We want to find the share of Cd replaced by Hg at which Cd5Te4Se (I-4) has a longitudinal speed of sound of 2.83 km/s, to within 0.02 km/s, using PET-MAD-S 1.6 calculations in UPET 0.3.1. Calculations are available only at the following settings: 20, 60, 80 and 100 %.

The search opens with a run at 100 %, which gives 2.67 km/s. The opening run was placed at the edge of the range of settings. Its result fell short of the target, which leaves only the settings on one side to explore. Moving to 60 % gives 2.86 km/s. Since the results at 60 % and 100 % bracket the target, the next run is at 80 %, in between, and it yields 2.77 km/s. The search ends without a match. The target of 2.83 km/s lies between the results for 60 % and 80 %, two neighbouring settings, yet neither is close enough. Of the two, 60 % comes nearest, with 2.86 km/s. Interpolating linearly between them places the target at roughly 67 %.